Calculations with PBEsol in the unnamed code were made for one candidate after another, to find among 16 crystals of four elements one with a formation energy of −0.59 eV/atom within 0.09 eV/atom. The following table gives the mean nearest-neighbour distance of the candidates, as found in earlier calculations.

| candidate | mean nearest-neighbour distance (Å) |
|---|---|
| In3Cu2Au2Sn (P3m1) | 2.6550 |
| LiAuRe2O8 (I-4) | 1.8423 |
| Mg2Cd6Se5S3 (R3m) | 2.7369 |
| BaCaRu2O6 (Pm) | 2.0850 |
| LiSn2BiO6 (R3) | 2.0929 |
| Li4NbCu3O8 (C2/m) | 1.9795 |
| TiTa2NbCo8 (P3m1) | 2.4584 |
| Ni2CuAg3Sn2 (Pm) | 2.6706 |
| HfMoPC (P3m1) | 2.3026 |
| Zr2HfSiO8 (Pm) | 1.9518 |
| LiBiPCl (Pmn2_1) | 2.5497 |
| MnFe2Ni6Pt3 (Pmm2) | 2.5546 |
| Si2GeSnO8 (P3m1) | 1.6688 |
| Al2CuAuS4 (I-4) | 2.2930 |
| NaCr2CuF8 (Immm) | 1.9539 |
| NbAl2Co8W (P3m1) | 2.4083 |

Among crystals of four elements, a larger mean nearest-neighbour distance had mostly gone with a higher formation energy in earlier results, and the candidates were chosen accordingly.

The first candidate was In3Cu2Au2Sn, with a formation energy of −0.13 eV/atom. Since the value was above the target, the search moved to a smaller mean nearest-neighbour distance with TiTa2NbCo8, at 2.4584 Å, which gave −0.26 eV/atom. The linear estimate from the last two results pointed to a mean nearest-neighbour distance of about 1.9593 Å, and NaCr2CuF8, whose mean nearest-neighbour distance was 1.9539 Å, came closest of the remaining crystals. It gave −2.32 eV/atom. A straight line through the last two results put the target at a mean nearest-neighbour distance of about 2.3776 Å. Of the remaining candidates, NbAl2Co8W (2.4083 Å) came nearest and gave −0.20 eV/atom. A linear estimate through the last two results suggested a mean nearest-neighbour distance near 2.3247 Å. The nearest remaining candidate, HfMoPC at 2.3026 Å, yielded −0.54 eV/atom. This crystal was the one sought, and no further candidates were examined.